We searched 9 crystals with the zinc-blende structure for a band gap of 0.4 eV within 0.1 eV, calculating one candidate at a time with WC in Elk 10.4.9. Prior to these runs, each structure was relaxed with r2SCAN. Candidates and their mean atomic mass, known beforehand:

```
candidate	mean atomic mass (u)
HgSe	139.8
GaP	50.3
GaSb	95.7
CdS	72.2
SiSn	73.4
BAs	42.9
SiC	20.0
BSb	66.3
HgS	116.3
```

Earlier results show that, for crystals with the zinc-blende structure, the band gap is mostly smaller when the mean atomic mass is higher. This guides which candidate comes next. The first candidate is GaSb, with a band gap of 0.0 eV. Below the target, hence CdS next, whose mean atomic mass of 72.2 u is lower. Result: 0.9 eV. From a straight line through the last two points, the mean atomic mass should be near 85.3 u. We choose SiSn, with 73.4 u, and obtain 0.4 eV. That matches 0.4 eV within tolerance, and this crystal is the one looked for, found after three runs.